We have been determining, by calculation with PBE in VASP, which biaxial strain in the (001) plane gives YTaO4 (P2/c) a static permittivity of 22.8 to within 0.3. Our runs are restricted to -0.8, 0, +0.8 and +1.6 %, which means any answer must come from among these points.

A first run at 0 % yielded 18.3.

As the value fell short of the target and one point could not show the way, we added a run at +1.6 %, which returned 22.7. This lies within the tolerance, so the search ended here after two runs.